Screening sheets that contain sulfur for a specified electron affinity

This entry documents a search among 10 sheets that contain sulfur for an electron affinity of 5.37 eV (tolerance 0.07 eV), evaluating candidates individually with PBEsol in CP2K. Prior to these calculations, all structures had been relaxed using PBE+D3(BJ). Earlier calculations give the following values of band gap for the candidates.

\begin{tabular}{lrr}
\hline
candidate & form & band gap (eV) \\
\hline
HfS2 & 5 layers & 0.97 \\
ZrHfS4 & 2 layers & 0.98 \\
W2MoS6 & single layer & 1.88 \\
MoS2 & single layer & 1.81 \\
HfSeS & 4 layers & 0.57 \\
WMo2S6 & single layer & 1.84 \\
PtSnS4 & 2 layers & 1.02 \\
PtS2 & single layer & 1.81 \\
Hf2TiS6 & single layer & 0.55 \\
HfSnS4 & 2 layers & 0.22 \\
\hline
\end{tabular}

Earlier results for sheets that contain sulfur show that those with a larger band gap mostly have a smaller electron affinity. This guides the choice of the next candidate.

Calculated first, PtS2 has an electron affinity of 4.37 eV. Too low, so the search moves to a smaller band gap. PtSnS4, with 1.02 eV, gives 5.15 eV. On a straight line through the last two points, the target corresponds to a band gap of approximately 0.80 eV. The nearest remaining crystal, HfS2 (0.97 eV), gives 5.39 eV. As the result falls within the tolerance, this crystal is the one the search was for.